For HgSe (wurtzite), the aim is a lattice parameter b of 7.4240 Å, within 0.0200 Å, and the quantity to be varied is the share of Se replaced by S. The calculations were carried out at the r2SCAN level in the unnamed code. Calculations are, however, available only at 0, 25, 50, 75 and 100 %, so the answer must be drawn from these settings alone.

The first run, at 0 %, gives 7.5661 Å. At the extreme setting tried first, the value came out too high. This leaves only the settings on one side of it, and of these 25 % is the next to be tried, yielding 7.4891 Å. A linear estimate from the last two points places the target near 46 %, so the next run is at 50 %, the closest setting available. It gives 7.4122 Å. With the target met to within the tolerance, nothing further is required.